To find the share of Se replaced by S that brings the lattice parameter b of NbPSe (Immm) to 12.24 Å (tolerance 0.02 Å), we ran a series of PBEsol calculations in GPAW. Within this study, runs can be made at 0, 25, 50, 75 and 100 % and at no other setting.

Starting from 75 %, we obtain 12.00 Å. Being too low, the result alone does not indicate the way to go, so we tried 50 % next and obtained 12.14 Å. Linear estimation from the last two results places the target near 32 %, so we ran 25 %, which yields 12.25 Å. This lies within the tolerance, and the search for 12.24 Å ended after three runs.